The aim is to find the biaxial strain in the (001) plane at which the band gap of Al2Ag2SeS3 (C2) reaches 2.915 eV, within 0.010 eV. Calculations with HSE06@PBE in GPAW are used to answer this. The geometries of the crystals come from an earlier relaxation with PBEsol. Only the settings -3, -1.5, 0, +1.5 and +3 % were available for the runs.

We start at +3 %, where the calculation yields 2.709 eV. The opening run sat at one end of the available settings, and the value it produced was too low. The remaining candidates all lie on one side, so 0 % comes next. Its result is 2.858 eV. A straight line through the last two runs reaches the target at about −1.1 %. The nearest available setting is −1.5 %, which gives 2.922 eV. That value is close enough to the target of 2.915 eV, and no further runs are needed.

The runs discussed above are summarized below, listed in the sequence in which they were made.

| strain (%) | band gap (eV) |
|---|---|
| 3 | 2.709 |
| 0 | 2.858 |
| −1.5 | 2.922 |